We looked for the biaxial strain in the (0001) plane at which the volume per atom of ZnGeN2 (R3m) comes to 12.37 Å³, give or take 0.03 Å³. All runs were done with PW91 in SIESTA 5.4.2. Keep in mind that results exist only at -1.6, -0.8, 0, +0.8 and +1.6 %.

The search begins at 0 %, with a result of 12.10 Å³.

So far the result is too low. We know that stretching a crystal usually gives it more volume, so the search moves to +0.8 %. That run gives 12.24 Å³.

A linear estimate from the last two runs points to about +1.54 %. We use +1.6 %, the closest setting available, and get 12.39 Å³.

This lands within the tolerance around the target of 12.37 Å³, so no further runs are needed.